Tuning the lattice parameter a of SnS2 (R-3m) by share of S replaced by Se

Here we look for the share of S replaced by Se at which the lattice parameter a of SnS2 (R-3m) equals 6.51 Å, within 0.01 Å, based on MACE-MPA-0+D3(BJ) calculations in MACE. Runs are available only at the following settings: 0, 33.3, 66.7, 91.7 and 100 %.

The first run, at 100 %, gives 6.61 Å. Since the first value, taken at one end of the available settings, was too high, the remaining candidates all lie on a single side. Next comes 66.7 %, and it gives 6.50 Å.

That is within the tolerance, so the search ends here. By interpolation between the runs, 6.51 Å exactly corresponds to about 69.73 %.